### Locating the pressure at which AlAs (zinc blende) reached the desired mean nearest-neighbour distance

The question was at which pressure the mean nearest-neighbour distance of AlAs (zinc blende) would reach 2.443 Å, within 0.003 Å. Calculations with MACE-MPA-0 in MACE 0.3.16 were used to answer it. Only the settings 0, 2, 4 and 6 GPa were open to calculation.

The first run, at 0 GPa, gave 2.476 Å.

The current result was too high. As pressure usually brings the atoms closer together, the setting was moved to 4 GPa, where the value came out at 2.441 Å.

The result was therefore close enough to the target of 2.443 Å, and no further runs were made.

Between the runs, a value of exactly 2.443 Å was estimated to lie at about 3.77 GPa.